At which biaxial strain in the (001) plane does the volume per atom of MnFeCoNi5 (Pmm2) reach 10.89 Å³, within 0.01 Å³? I answer this with PBEsol calculations in VASP. Available settings: 0, +1.2, +2.4 and +3.6 %. Calculations at other settings are not possible.

My first run is at 0 %. It gives 10.69 Å³. My current result is too low, and stretching a crystal usually gives it more volume. I therefore chose +2.4 % and obtained 10.89 Å³. It matches the target of 10.89 Å³ within the tolerance. Search complete.